Determination of the strain along [100] under uniaxial stress at which Ba3HfTi2O9 (Cmmm) reaches a target volume per atom

Objective: find the strain along [100] under uniaxial stress at which the volume per atom of Ba3HfTi2O9 (Cmmm) reaches 13.555 Å³ within 0.020 Å³. Each run is a PBE calculation in VASP 6.6.1. Runs are available only at the following settings: -2, -1, 0, +1 and +2 %.

The initial calculation at 0 % yields 13.694 Å³. Because stretching a crystal usually gives it more volume, and the value obtained so far is too high, the search moves to −1 %. This run gives 13.620 Å³. From a linear estimate the target lies at about −1.9 %. At −2 %, the nearest available setting, the value is 13.547 Å³. This meets the target within the tolerance, which concludes the search.